**A search for minimum optical phonon frequency among crystals with the Heusler structure**

Which of 11 crystals with the Heusler structure has a minimum optical phonon frequency of 138.2 cm⁻¹, within 4.0 cm⁻¹? The minimum optical phonon frequency is calculated with PBEsol in GPAW 26.7.0, one candidate at a time.

Earlier calculations already give the mean nearest-neighbour distance of each candidate:

```
candidate  mean nearest-neighbour distance (Å)
LiAl2Rh                                   2.60
LuInCu2                                   2.79
Fe2CoRh                                   2.51
LiAl2Pd                                   2.62
LiGa2Pd                                   2.64
LiIn2Pd                                   2.82
MnRu2Si                                   2.54
NaLi2As                                   2.77
KLi2Sb                                    3.08
Co2PdGe                                   2.52
SrCaHg2                                   3.32
```

Earlier results for crystals with the Heusler structure show that those with a larger mean nearest-neighbour distance mostly have a lower minimum optical phonon frequency, which helps guide the choice.

The first candidate is LuInCu2, with a minimum optical phonon frequency of 118.3 cm⁻¹.

That is too low, so a crystal with a smaller mean nearest-neighbour distance is next: LiAl2Pd, whose mean nearest-neighbour distance is 2.62 Å. It gives 197.2 cm⁻¹.

A linear estimate from the last two results points to a mean nearest-neighbour distance of about 2.75 Å. The closest remaining candidate is NaLi2As (2.77 Å), which gives 152.9 cm⁻¹.

The results so far, together with the search rule, narrow the wanted mean nearest-neighbour distance to between 2.77 Å and 2.79 Å. Unfortunately, no candidate left to try falls there, so the search ends here. The closest value we saw was 152.9 cm⁻¹, for NaLi2As.